**Selecting from crystals that contain tellurium by maximum zone-centre phonon frequency without LO shift**

Of 8 crystals that contain tellurium, the aim was to identify one with a maximum zone-centre phonon frequency without LO shift of 141.4 cm⁻¹, to within 5.0 cm⁻¹. The maximum zone-centre phonon frequency without LO shift was obtained with SevenNet-0 in SevenNet, candidate by candidate.

The table below lists the bulk modulus of the candidates, as obtained in earlier calculations.

```
candidate  structure  bulk modulus (GPa)
Zn6Te5Se        C2/m               54.14
HgSbTe2        P-6m2               31.45
Ba2GeTe3       P-3m1               32.33
EuPbTe2         R-3m               32.77
Zn2TeSe       P4/mmm               63.19
CdHgTeS          R3m               37.41
SrMnTeO6        P312               84.55
Zn4Te3Se       Pm-3m               54.11
```

For crystals that contain tellurium, a higher bulk modulus had mostly coincided with a higher maximum zone-centre phonon frequency without LO shift in earlier results, so candidates were selected with this in mind.

First, Zn4Te3Se was calculated, with a result of 133.3 cm⁻¹. As the result lay below the target, Zn6Te5Se was taken next for its higher bulk modulus of 54.14 GPa, and it gave 133.6 cm⁻¹. The value fell short of the target, and Zn2TeSe, whose bulk modulus of 63.19 GPa was higher, was calculated next. It gave 142.4 cm⁻¹. This crystal therefore matched the target of 141.4 cm⁻¹, and the search was complete after three runs.